Which of 9 films with (010) faces that contain antimony has a work function of 4.0 eV within 0.1 eV? Candidates are calculated one at a time with PBE in the unnamed plane-wave code.

For each candidate, mean nearest-neighbour distance is already available from earlier calculations:

| candidate | crystal structure | film | mean nearest-neighbour distance (Å) |
|---|---|---|---|
| YbBiSb(010) | Amm2 | 6.9 Å | 3.1746 |
| Ge2BiSbTe5(010) | Cm | 9.2 Å | 2.8239 |
| Ge2Sb2Te5(010) | Cm | 9.2 Å | 2.8142 |
| BaCaSb4(010) | – | 9 Å, Ba at the surface | 3.0417 |
| In2Ni3Sb2(010) | Cm | 8.1 Å | 2.5552 |
| CrSb2(010) | Pnnm | 13.8 Å | 2.7305 |
| CaSb2(010) | P2_1/m | 10.7 Å | 3.0305 |
| CaEuSb4(010) | – | 9 Å, Eu at the surface | 3.0215 |
| CaMgSb4(010) | – | 9 Å, Mg at the surface | 2.9670 |

Earlier results for films with (010) faces that contain antimony show that a larger mean nearest-neighbour distance mostly goes with a smaller work function. This guides the choice among films with (010) faces that contain antimony.

The first candidate is Ge2Sb2Te5(010), with a work function of 4.7 eV. To bring the value down, a crystal with a larger mean nearest-neighbour distance is taken: CaSb2(010), at 3.0305 Å. Its result is 4.0 eV. This crystal is the one sought. The search is complete.